Finding the strain along the line at right angles to a shortest lattice vector under uniaxial stress that gives CuSn3O4 (single layer) a set mean nearest-neighbour distance

At which strain along the line at right angles to a shortest lattice vector under uniaxial stress would the mean nearest-neighbour distance of CuSn3O4 (single layer) come to 2.095 Å, within 0.004 Å? We answered this with MACE-MPA-0 runs in MACE. Runs were possible only at 0, +1.5, +3 and +6 %.

The first run, at 0 %, gave 2.070 Å.

The value was too low. Since stretching a crystal usually moves its atoms apart, the next run used +3 %, which gave 2.088 Å.

The direction was right but the step too small, so we tried +6 %. This gave 2.107 Å.

The target of 2.095 Å fell between the results of two adjacent settings, +3 % and +6 %. Neither was within the tolerance, so the search found no setting. The closest result, 2.088 Å, came from +3 %. A linear estimate placed the target near +4.1 %.

The runs described above are summarised below in chronological order.

| strain (%) | mean nearest-neighbour distance (Å) |
|---|---|
| 0 | 2.070 |
| 3 | 2.088 |
| 6 | 2.107 |